A search over the biaxial strain in the (001) plane for the Drude plasma energy of Rh (fcc)

The Drude plasma energy of Rh (fcc) depends on the biaxial strain in the (001) plane, and the task is to find the setting at which it equals 10.49 eV within 0.01 eV. All calculations use AM05 in VASP 6.6.1. Only the settings -3, -2, -1 and 0 % are available for the runs.

As a starting point, a run at 0 % yields 10.29 eV. With the first run at an extreme setting and its value too low, all remaining choices lay on one side. Of these, -2 % was taken next. Its result was 10.49 eV. This run, at -2 %, reaches the target with 10.49 eV, and the search concludes after two runs.